# Picking from crystals with the wurtzite structure by lattice parameter a

Which of these 9 crystals with the wurtzite structure reaches a lattice parameter a of 3.08 Å within 0.04 Å? Running them in turn with rSCAN in GPAW 26.7.0. Mean atomic mass for all candidates, known beforehand:

| candidate | mean atomic mass (u) |
|---|---|
| GeC | 42.3 |
| ZnSe | 72.2 |
| SiC | 20.0 |
| InN | 64.4 |
| SnC | 65.4 |
| LiCl | 21.2 |
| GePb | 139.9 |
| GaP | 50.3 |
| GeSn | 95.7 |

We pick using a trend seen before in crystals with the wurtzite structure. Those with a higher mean atomic mass mostly have a larger lattice parameter a. The trend is not assumed beyond crystals with the wurtzite structure. Run 1 is GeC. Its lattice parameter a comes out at 3.22 Å. Over target, so lower mean atomic mass next. Candidate LiCl, mean atomic mass 21.2 u. Result: 3.90 Å. Wrong direction with LiCl, despite its mean atomic mass. Keep searching. Over target, so lower mean atomic mass next. Candidate SiC, mean atomic mass 20.0 u. Result: 3.08 Å. This crystal is the one we wanted. Search done after three runs.